Which of 9 crystals that contain phosphorus has a Debye temperature of 362.9 K, within 10.0 K? Runs with PET-MAD-S 1.6 in UPET 0.3.1 test one candidate at a time. Table: mean nearest-neighbour distance for each candidate, from earlier calculations.

| candidate | mean nearest-neighbour distance (Å) |
|---|---|
| Al7GaP4N4 (P1) | 2.0287 |
| NiP2 (Pa-3) | 2.2128 |
| AlGaIn2P4 (Cm) | 2.4088 |
| GaIn2AuP4 (Pmm2) | 2.4173 |
| Al5B2As5P2 (R3m) | 2.2724 |
| Ga4InP5 (Cm) | 2.3741 |
| GaIn3P4 (Pm) | 2.4609 |
| Ga4Sb2AsP (Pm) | 2.4614 |
| Ca12AsP3N4 (Pm) | 2.5080 |

Earlier results for crystals that contain phosphorus show a trend. Those with a larger mean nearest-neighbour distance mostly have a lower Debye temperature. This guides the choice of candidates.

The first candidate, GaIn3P4, gives 315.0 K. The last result is too low, so the search moves to a smaller mean nearest-neighbour distance. AlGaIn2P4 (2.4088 Å) gives 359.2 K. The result is within the tolerance. This crystal is the answer. The search took two runs.